We sought the biaxial strain in the (0001) plane at which the density of Zn3TeS2 (P3m1) reached 4.746 g/cm³ to within 0.010 g/cm³, using PET-OMAD-S calculations in UPET. Runs were possible only at -2, -1, 0, +1 and +2 %.

The search began at 0 %, with a result of 4.880 g/cm³. Because stretching a crystal usually lowers its density, and the value so far was too high, we moved to +1 %. It gave 4.812 g/cm³. Following a straight line through the previous two runs to about +2.0 %, we ran at the nearest setting, +2 %, and obtained 4.750 g/cm³. That result lay close enough to the target of 4.746 g/cm³, so no further runs were made.